The task is to find, among 10 crystals of three elements, a crystal with a band gap of 0.822 eV, within 0.200 eV. Each candidate is calculated in turn with HSE06+D3 in VASP.

Earlier calculations give the volume per atom of each candidate, listed below.

| candidate | structure | volume per atom (Å³) |
|---|---|---|
| P8Se11S | P1 | 26.31 |
| In2TeSe | P-6m2 | 33.14 |
| Al2Cd2Se5 | P-3m1 | 24.50 |
| Sb2Te2Se | P-1 | 30.53 |
| GeH3F | P2_1/c | 13.70 |
| Bi4Sb2Se3 | P-3m1 | 29.99 |
| In8SeS7 | R3m | 27.48 |
| Ga4Se3S | Cm | 24.36 |
| ZrHf3S8 | R-3m | 23.34 |
| Al2Si4O11 | P-1 | 13.07 |

Earlier results for crystals of three elements show that those with a larger volume per atom mostly have a smaller band gap. We use this to guide the choice. We start with ZrHf3S8, whose band gap comes out as 1.798 eV. That is too high, so the next candidate should have a larger volume per atom: P8Se11S, with 26.31 Å³. It gives 2.813 eV. The result for P8Se11S moved away from the target, against the rule of thumb, so the volume per atom is not all that counts. The search goes on. With the result above the target, the next choice is Sb2Te2Se, which has a larger volume per atom of 30.53 Å³. Its result is 0.418 eV. The last two results, joined by a straight line, call for a volume per atom of about 29.82 Å³. We take Bi4Sb2Se3, the nearest remaining match at 29.99 Å³, and get 0.723 eV. This crystal is the one we were looking for, and the search stops here.